Here is a search problem. For ZnNiCu2 (P4/mmm), at which pressure does the lattice parameter a come to 3.545 Å within 0.004 Å? The runs use PBE in GPAW. The available settings are limited to 0, 4, 8 and 12 GPa.

We start at 0 GPa. The result is 3.606 Å.
The current value is too high, and pressure usually shortens the lattice parameters. Both together point to 8 GPa as the next setting. Running it gives 3.547 Å.
This meets the target of 3.545 Å within the tolerance, which took two runs in all.